Runs in UPET 0.3.1 with PET-OMat-S are used to find the strain along [001] under uniaxial stress at which the minimum optical phonon frequency of ZrO2 (P4_2/nmc) comes to 92.02 cm⁻¹, to within 1.00 cm⁻¹. Runs are possible only at -3, -1.5, 0, +1.5 and +3 %.

Starting at +1.5 %, the value comes out at 85.37 cm⁻¹. Too low. The direction is not yet known, so a second run is made at 0 %. It gives 92.20 cm⁻¹. That meets the target of 92.02 cm⁻¹ within the tolerance, so no further runs are needed. Exactly 92.02 cm⁻¹ would lie at roughly +0.04 %, by interpolation between runs.